### Screening films with (110) faces for a target ionisation energy

There are 9 films with (110) faces. We need one with an ionisation energy of 5.403 eV within 0.060 eV. Each candidate is run separately with PBEsol in the unnamed plane-wave code.

Earlier runs already give the band gap for all candidates. See the table.

| candidate | crystal structure | film | band gap (eV) |
|---|---|---|---|
| Ga2GeTe(110) | I-42d | 4.2 Å | 1.09 |
| Lu2Si2O7(110) | C2/m | 15.8 Å | 4.10 |
| InCuSe2(110) | I-42d | 10.2 Å | 0.54 |
| GaCuSe2(110) | I-42d | 5.9 Å | 0.56 |
| Ga3AsN2(110) | Cmc2_1 | 10.3 Å | 1.17 |
| NiMoO4(110) | Cmcm | 4.7 Å | 0.16 |
| GeSe2(110) | Pa-3 | 9.6 Å | 0.50 |
| Ba2YNbO6(110) | Fm-3m | 8.9 Å | 2.40 |
| ThCl4(110) | I4_1/amd | 11.9 Å | 3.70 |

Earlier results for films with (110) faces show that a larger band gap mostly goes with a higher ionisation energy. This guides the choice.

The first run is on Ga2GeTe(110). It gives 5.018 eV.

Too low, so we look for a larger band gap. Ba2YNbO6(110) has 2.40 eV. It gives 5.353 eV.

The target was 5.403 eV. This crystal meets it, so the search stops.